Using PET-OMat-S in UPET, we search for the biaxial strain in its plane at which the film height of Zn2In2S5 (single layer) equals 12.639 Å, give or take 0.020 Å. Since calculations could be done at 0, +1, +2 and +3 % only, the question must be answered among these values.

A first calculation at +2 % yields 12.409 Å. We are below the target, but one result is not enough to fix the direction. A run at +1 % gives 12.523 Å.

Fitting a straight line to the last two runs puts the target at about 0.0 %. We take 0 %, as close as we can get, and find 12.640 Å. We have thus reached 12.639 Å within the tolerance, and the search finishes here.